### Searching crystals that contain hafnium for a chosen formation energy

Out of 12 crystals that contain hafnium, which one comes to a formation energy of -1.169 eV/atom, within 0.100 eV/atom? We check the candidates one after another with PBE in VASP 6.6.1. Previous calculations provide a starting point: the mean nearest-neighbour distance of each candidate, shown here.

```
candidate   structure  mean nearest-neighbour distance (Å)
ZrHfSn2O8        Cmm2                                2.093
Hf2SiGe          Pmmm                                2.728
ZrHf2TiN4        Cmmm                                2.221
HfCdAu2Sn2        R3m                                2.819
ZrHf2SiS8          Cm                                2.371
BaSrHf2O6        Imm2                                2.209
Na2Hf2O5       P4/mmm                                2.168
HfTiSn2O8        P3m1                                1.883
Hf2Ti2TaN5        R3m                                2.193
HfS         rock salt                                2.579
Zr3Hf4C3N4       I4mm                                2.287
Hf2VMoSi4        Pmmm                                2.571
```

Previous results give us a rule of thumb for crystals that contain hafnium. When their mean nearest-neighbour distance is larger, their formation energy is mostly higher too, and this guides the choice.

ZrHfSn2O8 goes first, and its formation energy comes out at -2.530 eV/atom. Since the value falls short, we look for a larger mean nearest-neighbour distance and choose Hf2VMoSi4, with 2.571 Å. Its result is -0.254 eV/atom. The linear estimate from the last two results is a mean nearest-neighbour distance of about 2.379 Å. That makes ZrHf2SiS8, with 2.371 Å, the nearest remaining match, and it gives -1.136 eV/atom. That settles it: this crystal is the one we were after.